Which of 10 crystals of space group Pm-3m has a bulk modulus of 161 GPa, within 2 GPa? Candidates were calculated one at a time with PBE+D3(BJ) in CP2K.

The candidates, with their volume per atom from earlier calculations, were as follows.

```
candidate  volume per atom (Å³)
Sr3PbO                    27.83
Ca3PbO                    22.68
Ba3PbO                    33.83
Se                        21.89
KLi3I4                    31.15
Sr3BiP                    37.58
Sn4AsP3                   22.07
Sr3BiN                    28.51
Sr3BiAs                   39.68
Mg3ZnO4                    9.65
```

The candidates were ordered using earlier results for crystals of space group Pm-3m: in those, a larger volume per atom mostly meant a lower bulk modulus. The calculation for Sr3BiN, taken first, gave 45 GPa. This was too low, so a crystal with a smaller volume per atom came next: Mg3ZnO4, whose volume per atom was 9.65 Å³. It gave 161 GPa. This crystal met the target within the tolerance, so the search ended here.